A crystal with a chosen band gap from among crystals that contain lithium

Which of 12 crystals that contain lithium has a band gap of 6.73 eV, within 0.20 eV? We calculate the band gap one candidate at a time with LDA in SIESTA. The table below lists the mean nearest-neighbour distance for every candidate, taken from earlier calculations.

```
candidate            mean nearest-neighbour distance (Å)
LiSe (P6_3/mmc)                                   2.5932
LiScCo4Se8 (F-43m)                                2.3788
LiYNCl (R3m)                                      2.3607
Li2InRh (F-43m)                                   2.6768
LiInAg2 (Heusler)                                 2.7856
LiAlO2 (R-3m)                                     1.9403
Li2O (antifluorite)                               1.9592
LiGa3 (Cu3Au type)                                2.7979
Li2AgSb (F-43m)                                   2.8107
Li2CuGe (F-43m)                                   2.5256
Li2BrCl (Pmc2_1)                                  2.3670
Li2ZnGeSe2S2 (Fmm2)                               2.3205
```

For crystals that contain lithium, earlier results suggest that the band gap is mostly smaller where the mean nearest-neighbour distance is larger, and the search follows this trend.

LiInAg2 comes first, and its band gap is 0.00 eV. Since the value falls short, we try Li2O, whose mean nearest-neighbour distance is smaller at 1.9592 Å. It gives 5.01 eV. The result is below the target. Next is LiAlO2, with a smaller mean nearest-neighbour distance of 1.9403 Å, giving 6.80 eV. With this result the crystal meets the target of 6.73 eV, and we stop after three runs.